The question is which of 12 crystals of two elements has a transverse speed of sound of 1.17 km/s, within 0.04 km/s. The transverse speed of sound is calculated with EAM in LAMMPS, one candidate at a time.

Each candidate has a known mean atomic mass. These values are listed here.

```
candidate,structure,mean atomic mass (u)
PdPt3,Cu3Au type,172.91
AlW7,P2/m,164.23
TaMo2,P-3m1,124.28
Ni4Pd,C2/m,68.24
Ni2Pd,P-6m2,74.60
Ni3Cu,Cu3Au type,59.91
NiPd,C2/m,82.56
FeNi2,CdI2 type,57.74
Au8Pt,I4/mmm,196.76
CuAg,R-3m,85.71
W6Mo,R-3,171.28
TiTa7,P2/m,164.31
```

Candidates are chosen with one trend in mind. In earlier results for crystals of two elements, those with a higher mean atomic mass mostly show a lower transverse speed of sound.

For Ni4Pd, the first candidate, the transverse speed of sound is 2.54 km/s. The value exceeds the target. The search moves to a higher mean atomic mass. PdPt3 has 172.91 u and gives 1.82 km/s. The last result is too high. A higher mean atomic mass should help, so Au8Pt (196.76 u) is calculated. It gives 1.19 km/s. This crystal reaches 1.17 km/s within the tolerance. The search stops here.